# Search over pressure for a target band gap in Na3YBr6 (Fm-3m)

This search fixes the pressure for which Na3YBr6 (Fm-3m) reaches a band gap of 7.11 eV, give or take 0.01 eV. Calculations: GLLB-SC, GPAW 26.7.0. We take structures that were relaxed beforehand with r2SCAN, not with the method of these calculations. The only settings we can calculate are 0, 2, 4 and 6 GPa.

First run at 4 GPa: 7.01 eV. That is too low, and one run does not show which way to go. A second run at 0 GPa gives 7.22 eV. Drawing a straight line through the last two points puts the target near 2.1 GPa. At 2 GPa, the nearest option, we obtain 7.11 eV. The value is close enough to 7.11 eV, so the search closes after three runs.